Here the search runs over 10 crystals that contain aluminium, seeking a volume per atom of 21.994 Å³ within 0.600 Å³. We compute one candidate at a time, with PBE in VASP 6.6.1.

For each candidate the mean atomic mass is known in advance, as shown in the following table.

```
candidate           mean atomic mass (u)
AlIn3P4 (R3m)                      61.92
Al2Ga3SbAs3P (Cm)                  64.06
AlGa4In3N8 (R-3m)                  47.65
Al2GaBAs4 (P3m1)                   54.27
ZnAl2Se4 (spinel)                  62.18
AlGaIn2Sb4 (P-4m2)                101.67
Ti2Al3Co3 (P-4m2)                  44.18
MgAl5 (C2/m)                       26.54
ZnBe2Al2Pd (Pm)                    40.63
SrAl2PbO6 (P4/mmm)                 44.48
```

The choice is guided by what earlier results show for crystals that contain aluminium, namely that a higher mean atomic mass mostly comes with a larger volume per atom.

The search begins with Al2GaBAs4, which gives 21.195 Å³. That is too low, so next we take a crystal with a higher mean atomic mass: ZnAl2Se4, whose mean atomic mass is 62.18 u. It gives 21.842 Å³. So this crystal is the answer, matching 21.994 Å³ closely enough.